## On the biaxial strain in the (110) plane required for a chosen density in MnZn (CsCl type)

At which biaxial strain in the (110) plane does the density of MnZn (CsCl type) come to 7.769 g/cm³, within 0.020 g/cm³? This question is addressed by WC calculations performed with SIESTA. The search is restricted to the discrete settings -1, 0, +1 and +2 %.

At 0 %, the first run returns 7.877 g/cm³. The result to date is too high. It is established that stretching a crystal usually lowers its density, so the search continues with +2 %, for which a value of 7.642 g/cm³ is obtained.

A linear estimate from the two latest runs gives approximately +0.9 %. Running at the nearest available setting, +1 %, yields 7.757 g/cm³. The result agrees with 7.769 g/cm³ to within the tolerance, so the search ends here, after three runs in total.

A chronological summary of all runs discussed above is provided in the table that follows.

| strain (%) | density (g/cm³) |
|---|---|
| 0 | 7.877 |
| 2 | 7.642 |
| 1 | 7.757 |